Cu2SnS3 (Cc): finding the biaxial strain in the (001) plane that gives a chosen density

At what biaxial strain in the (001) plane does the density of Cu2SnS3 (Cc) reach 4.685 g/cm³, within 0.009 g/cm³? Calculations with PBE in GPAW 26.7.0 answer this question. Calculations can be run only at the settings -3, -2, -1 and 0 %.

At 0 %, the calculation yields 4.574 g/cm³. The current value is too low. Since stretching a crystal usually lowers its density, the setting should move accordingly. The next run uses -1 %. Its value is 4.632 g/cm³. By a linear estimate, the target lies at about -1.9 %. The closest setting we can use is -2 %, which gives 4.690 g/cm³. With this result the target is met within the tolerance. In total the search took three runs.